Locating the share of Se replaced by S at which BiSbTe2Se (R3m) reaches a target density

Search over share of Se replaced by S for BiSbTe2Se (R3m). Goal: density 7.18 g/cm³ ± 0.01 g/cm³. Each run uses PBE+D3(BJ) in VASP. The available settings are limited to 0, 33.3, 66.7 and 100 %.

Starting at 100 %, the calculation gives 6.93 g/cm³. The first run used the setting at one end of the range, and its value came out too low. That leaves only the settings on one side, so 33.3 % is tried next. It gives 7.10 g/cm³. A straight line through the last two runs reaches the target at about 2 %. The nearest available setting, 0 %, gives 7.18 g/cm³. The target is 7.18 g/cm³, and this result is within tolerance. The search ends after three runs.